The task: find, among 12 crystals that contain tellurium, a crystal whose band gap is 1.199 eV within 0.100 eV. We run GLLB-SC in GPAW, one candidate at a time. Structure relaxation was done first, with PBE, and the values here build on those structures. Here is the mean atomic mass of every candidate, which we know beforehand.

| candidate | structure | mean atomic mass (u) |
|---|---|---|
| Cd4TeSe3 | P-43m | 101.77 |
| MgZnCd2Te3Se | Pmm2 | 97.03 |
| MgZnTe2 | P-4m2 | 86.22 |
| HgCdTe2 | P1 | 142.05 |
| Cd3Te2Se | P6_3mc | 111.90 |
| Na2Bi2TeS3 | Cm | 85.97 |
| Mg4Te2SeS | Pm | 57.93 |
| Ge6Sn3Te3SeS5 | P31m | 78.55 |
| PbTe | rock salt | 167.40 |
| Zn2TeSe | P-4m2 | 84.33 |
| MoTe3O12 | R-3 | 41.92 |
| Mg2TeSe | P4/nmm | 63.80 |

Among crystals that contain tellurium, a higher mean atomic mass has mostly gone with a smaller band gap in earlier results. That guides which candidate we try.

The first calculation, for MgZnCd2Te3Se, gives a band gap of 1.668 eV.

That is too high, so the next pick has a higher mean atomic mass: Cd3Te2Se, at 111.90 u. It gives 0.828 eV.

A straight line through the last two results puts the target at a mean atomic mass of about 105.33 u. The nearest remaining candidate is Cd4TeSe3, at 101.77 u, and it gives 1.158 eV.

That is close enough to 1.199 eV. This crystal is the answer, and the search took three runs.